This entry looks for a formation energy of -0.36 eV/atom, to within 0.07 eV/atom, among 14 crystals that contain cobalt, calculating one candidate at a time with PBEsol in Quantum ESPRESSO.

Mean nearest-neighbour distances for each candidate, from earlier calculations:

| candidate | structure | mean nearest-neighbour distance (Å) |
|---|---|---|
| Co2NiAg | R3m | 2.4547 |
| CoRuSiGe | P2_1 | 2.3565 |
| HfCoNiSi2 | I-4m2 | 2.3561 |
| CoPt3B4 | Pm | 1.9953 |
| CoNi2PtSi4 | Pm | 2.2862 |
| ZnCoAsBr | R3m | 2.3134 |
| Fe2Co3Pt3 | P4mm | 2.5143 |
| Zn3CoF8 | C2/m | 2.0152 |
| AlFeCo2 | P4/mmm | 2.4369 |
| Na3In2CoO6 | C2/m | 2.0956 |
| YNbCoAu | Amm2 | 2.6357 |
| CoCuPd | P-3m1 | 2.5495 |
| CoAu2Sn | Heusler | 2.7854 |
| TiCoSi4 | Amm2 | 2.4252 |

Guiding the choice: in earlier results for crystals that contain cobalt, those with a larger mean nearest-neighbour distance mostly had a higher formation energy.

Zn3CoF8 is calculated first and gives -2.13 eV/atom. Too low. Next is YNbCoAu, which has a larger mean nearest-neighbour distance (2.6357 Å), giving -0.16 eV/atom. The two most recent results, joined by a straight line, point to a mean nearest-neighbour distance of roughly 2.5727 Å. CoCuPd, with 2.5495 Å, is the nearest remaining candidate, and its calculation gave 0.10 eV/atom. The result for CoCuPd moved away from the target, against the rule of thumb, so mean nearest-neighbour distance is not all that counts. The search goes on. With the value too high, TiCoSi4 comes next for its smaller mean nearest-neighbour distance of 2.4252 Å, and it gives -0.37 eV/atom. Found it. This crystal meets the tolerance after four runs.